Which of 8 crystals that contain oxygen has a band gap of 2.665 eV, within 0.030 eV? The band gap is calculated for one candidate at a time, with r2SCAN0 in VASP. The structures used here were obtained beforehand by relaxation with r2SCAN+D3(BJ). The following table gives the known mean atomic mass of each candidate.

| candidate | mean atomic mass (u) |
|---|---|
| BaSrTl4O4 (P2/m) | 110.65 |
| H5C9SClO (P-1) | 11.57 |
| MgSnO2 (Imma) | 43.75 |
| SrTl2O2 (R-3m) | 105.68 |
| MgSnO2 (Pmm2) | 43.75 |
| Ge3Bi2O9 (P6_3/m) | 55.70 |
| H5SeC9ClO (P-1) | 14.33 |
| TeH5C9ClO (P-1) | 17.19 |

In the earlier results for crystals that contain oxygen, the band gap was mostly larger for crystals whose mean atomic mass is higher. This trend guided the order in which candidates were examined.

1. The first candidate is SrTl2O2, and its band gap comes out as 3.362 eV.
2. With the result too high, Ge3Bi2O9 is taken next, as its mean atomic mass of 55.70 u is lower. It gives 5.485 eV.
3. The result for Ge3Bi2O9 does not follow the rule of thumb and lies further from the target. Other factors besides the mean atomic mass evidently play a part. The search continues. A crystal with a lower mean atomic mass is required, as the last value is too high. H5SeC9ClO, whose mean atomic mass is 14.33 u, yields 2.677 eV.

H5SeC9ClO meets the target with 2.677 eV, after three runs.